For BaO (NiAs type), we look for the biaxial strain in the (0001) plane that brings the strain normal to the plane to 0.18 %, allowing a deviation of 0.04 %, and we do so by running PBE calculations in Quantum ESPRESSO 7.5. In answering this, we are restricted to the settings at which a run can be made, namely -1, -0.5, +0.5 and +1 %.

Starting at -1 %, we obtain 0.38 %. To correct a value that is too high, we use the fact that a crystal that is stretched in a plane usually gets thinner across it. It points to +0.5 % as the next setting, for which we find -0.18 %. A linear estimate from the last two runs places the target near -0.46 %. The nearest setting we can use is -0.5 %, and there the calculation gives 0.18 %. That falls within the tolerance, so no further runs are needed, and the search is complete after three runs.